Density of Si3Ge3N8 (R3) as a function of strain along [0001] under uniaxial stress

The aim was to find the strain along [0001] under uniaxial stress for which the density of Si3Ge3N8 (R3) equals 4.644 g/cm³ within 0.008 g/cm³. All runs used PBEsol in VASP. Calculations are available only at the following settings: 0, +1.5, +3 and +4.5 %.

At 0 %, the calculation gives 4.712 g/cm³. It is known that stretching a crystal usually lowers its density. As the value so far was too high, the search moved to +3 %, where the result was 4.628 g/cm³.

The runs at 0 % and +3 % enclose the target, and the next run, at +1.5 %, gives 4.669 g/cm³. The search ends without a setting that meets the tolerance. The target of 4.644 g/cm³ falls between the results obtained at +1.5 % and +3 %, which are adjacent among the available settings. The nearest value, 4.628 g/cm³, belongs to +3 %. A straight line between the two results would reach the target at about +2.4 %.